The question for this entry: at which share of Ru replaced by Al does the density of states near the Fermi level of LaRu2 (cubic Laves) reach 0.74 states/eV per atom, within 0.02 states/eV per atom? We answer it with PBE calculations in VASP 6.6.1. Runs are possible only at 0, 25, 50, 75 and 100 %.

Starting point: 100 %, which gives 0.59 states/eV per atom. With the first run at an end of the range and its value too low, there is just one side left to search. Next in line is 75 %, giving 0.69 states/eV per atom.

Going further in the same direction, we run at 50 % and obtain 0.74 states/eV per atom. This is within the tolerance, and the search is complete after three runs.